A density of states near the Fermi level of 0.297 states/eV per atom, within 0.010 states/eV per atom, is sought among 9 crystals with the fluorite structure. Candidates are calculated one after another with MS2 in VASP.

The following table shows the volume per atom for each candidate, taken from earlier calculations.

| candidate | volume per atom (Å³) |
|---|---|
| LaH2 | 14.88 |
| AuSn2 | 24.54 |
| PrO2 | 13.09 |
| GeSn2 | 26.68 |
| YH2 | 11.63 |
| IrSn2 | 21.11 |
| PtSn2 | 22.13 |
| ScH2 | 9.01 |
| LuH2 | 10.29 |

Earlier results for crystals with the fluorite structure show that those with a larger volume per atom mostly have a higher density of states near the Fermi level. This trend guided the choice of candidates.

The search starts with IrSn2. The result is 0.403 states/eV per atom. This lies above the target. A smaller volume per atom is needed. LaH2 has 14.88 Å³ and gives 0.303 states/eV per atom. This crystal is therefore the one sought.